Using SevenNet-l3i5 in SevenNet 0.13.0, we calculate the shear modulus of one candidate at a time, looking among 12 crystals that contain tin for one that gives 22 GPa within 2 GPa.

The table below lists the volume per atom of each candidate, taken from earlier calculations.

| candidate | structure | volume per atom (Å³) |
|---|---|---|
| Ge9Sn2C | Cm | 23.3 |
| Ge5SnN8 | Pm | 13.4 |
| BaSrTiSnO6 | P4/mmm | 13.5 |
| Sn5Te2S3 | R-3m | 27.7 |
| Si7Sn5 | P3m1 | 26.4 |
| Sn3N4 | P6_3/m | 17.4 |
| V2SnC | P6_3/mmc | 13.7 |
| Si5Sn | Cmc2_1 | 24.2 |
| GeSn2N4 | P2_1/m | 15.8 |
| Si5GeSn2 | Pm | 24.2 |
| Ga2Co3Sn2 | Cm | 16.3 |
| SiGeSnN4 | P2_1/m | 13.4 |

Earlier results tell us something helpful about crystals that contain tin: those with a larger volume per atom mostly have a lower shear modulus. We let this guide the search.

First up is Ge5SnN8, for which we obtain 61 GPa. We are above the target, so we go to Ge9Sn2C, whose volume per atom of 23.3 Å³ is larger. This gives 21 GPa. This crystal matches the target closely enough, and the search is complete.